The task is to find, among 9 crystals that contain scandium, one with a formation energy of 0.5281 eV/atom, within 0.0500 eV/atom. Candidates are calculated one after another with LDA in VASP.

The mean atomic mass of each candidate is already known and is listed below.

\begin{tabular}{lr}
\hline
candidate & mean atomic mass (u) \\
\hline
Sc4CdSnC2 (P-6m2) & 54 \\
Sc2CdS4 (I-4) & 47 \\
Sc3Al2N5 (I4/mmm) & 26 \\
ScAl2N3 (Cm) & 23 \\
ScGa3 (Cu3Au type) & 64 \\
Sc3CuO (Pm-3m) & 43 \\
Sc2InN3 (C2/m) & 41 \\
ScAl2BN4 (P3m1) & 21 \\
La2ScV (Pmm2) & 93 \\
\hline
\end{tabular}

For crystals that contain scandium, earlier results suggest that the formation energy is mostly higher where the mean atomic mass is higher. We use this as a guide. The first candidate is Sc4CdSnC2, and its formation energy comes out as −0.6102 eV/atom. The value is too low. La2ScV, whose mean atomic mass is higher at 93 u, comes next and gives 0.4979 eV/atom. With this result inside the tolerance, the search stops here, after two runs.